### GdS (rock salt): the biaxial strain in the (11-20) plane required for a given in-plane stress

For GdS (rock salt), the biaxial strain in the (11-20) plane was sought at which the in-plane stress equals -2.923 GPa, within 0.500 GPa. The answer was obtained from PBEsol calculations in VASP 6.6.1. Calculations are restricted to the settings -3, -1.5, +1.5 and +3 %, and no others can be run.

First, a run at +3 % was made, giving 4.806 GPa.

So far the value is too high. The next setting, -1.5 %, was picked on the side indicated by the fact that more stretching needs more tensile stress, and it gave -2.841 GPa.

With this result the target of -2.923 GPa is reached within the tolerance, and the search was ended after two runs.